## A search among crystals of space group I4mm that contain palladium for a given elastic constant C11

This page tracks a search through 11 crystals of space group I4mm that contain palladium for an elastic constant C11 of 310.40 GPa within 8.00 GPa, with each candidate calculated separately in UPET 0.3.1 at the PET-OMat-S level.

We start from the formation energy of each candidate, which earlier calculations provide, as shown in the following table.

| candidate | formation energy (eV/atom) |
|---|---|
| Cu2AuPdSn2 | -0.18 |
| InPdSi | -0.14 |
| Fe2Co2Pd3 | -0.02 |
| CoPdRuSi6 | -0.33 |
| Co3Ni2Pd2 | 0.04 |
| PdWSi | -0.02 |
| Ni4Pd3SiGe4 | -0.30 |
| YNbPd | -0.20 |
| HfPdBi | -0.32 |
| CoNiPd | 0.02 |
| CoNi2Pd2 | 0.03 |

Earlier results for crystals of space group I4mm that contain palladium show that those with a higher formation energy mostly have a higher elastic constant C11, and this guides which candidate to try next.

1. The first candidate is Cu2AuPdSn2, and its elastic constant C11 comes out as 117.49 GPa.
2. Below target. The next choice is Co3Ni2Pd2, with a higher formation energy of 0.04 eV/atom. Its result is 313.10 GPa.

That matches the target of 310.40 GPa closely enough, and this crystal is the one the search was after.